### Matching a target maximum zone-centre phonon frequency without LO shift within crystals with the rock-salt structure

Among 12 crystals with the rock-salt structure, we look for a maximum zone-centre phonon frequency without LO shift of 429 cm⁻¹, within 10 cm⁻¹, by computing one candidate at a time with r2SCAN in GPAW 26.7.0.

For each candidate, the bulk modulus is known from earlier calculations, as the following table shows.

```
candidate  bulk modulus (GPa)
CdTe                     54.5
GeC                     187.4
NbC                     310.5
NaBr                     22.6
CaSe                     52.2
PdTe                    102.2
HfC                     251.3
KF                       35.8
ScS                     105.3
CsF                      25.8
MgO                     166.3
LaS                      85.1
```

We select candidates using earlier results for crystals with the rock-salt structure, in which a higher bulk modulus mostly accompanies a higher maximum zone-centre phonon frequency without LO shift.

KF comes first, with a calculated maximum zone-centre phonon frequency without LO shift of 196 cm⁻¹. Since the result is too low, the next candidate has a higher bulk modulus. GeC (187.4 GPa) gives 165 cm⁻¹. With GeC, the value moves the wrong way, which shows that factors besides the bulk modulus matter. We proceed with further candidates. A higher bulk modulus should raise the result, so we calculate NbC, with 310.5 GPa, and find 502 cm⁻¹. A straight line through the last two results puts the target at a bulk modulus of about 283.8 GPa. Of the remaining candidates, HfC comes closest (251.3 GPa) and gives 423 cm⁻¹. This crystal fulfils the criterion, which concludes the search.